The task: find one of 11 crystals of space group R3m whose estimated Vickers hardness is 7.4 GPa, within 0.2 GPa. We calculate candidates one by one with PET-OMat-S in UPET. The table below shows the bulk modulus for each candidate, taken from earlier calculations.

```json
[
  {"candidate": "Si13Ge", "bulk modulus (GPa)": 84.7},
  {"candidate": "Al3Ga2Sb3As2", "bulk modulus (GPa)": 52.1},
  {"candidate": "Al3B2P5", "bulk modulus (GPa)": 99.7},
  {"candidate": "Al2Ga2InN5", "bulk modulus (GPa)": 162.1},
  {"candidate": "Al4SbAs2P", "bulk modulus (GPa)": 63.1},
  {"candidate": "Ga4SbAs2P", "bulk modulus (GPa)": 55.7},
  {"candidate": "Al3Ga2As2P3", "bulk modulus (GPa)": 72.5},
  {"candidate": "In4BSb5", "bulk modulus (GPa)": 42.0},
  {"candidate": "GaAlP2", "bulk modulus (GPa)": 78.4},
  {"candidate": "In4SbAs2P", "bulk modulus (GPa)": 45.3},
  {"candidate": "AlInAs2", "bulk modulus (GPa)": 56.1}
]
```

Among crystals of space group R3m, a higher bulk modulus mostly goes with a higher estimated Vickers hardness, as earlier results show. This guides our next pick. First we calculate In4BSb5. We get 2.6 GPa. The result lies below the target. The next candidate needs a higher bulk modulus. We take Al3B2P5 (99.7 GPa) and get 9.0 GPa. A straight line through the two latest results points to a bulk modulus near 85.3 GPa. The remaining candidate closest to this is Si13Ge (84.7 GPa). The calculation yields 8.9 GPa. This is too high. So we pick a crystal with a lower bulk modulus: Al3Ga2As2P3, with 72.5 GPa. It gives 6.7 GPa. We draw a straight line through the last two points. It predicts the target near a bulk modulus of 76.4 GPa. The closest remaining candidate is GaAlP2 (78.4 GPa). Its result is 7.3 GPa. So this crystal is the one we want. The search ends.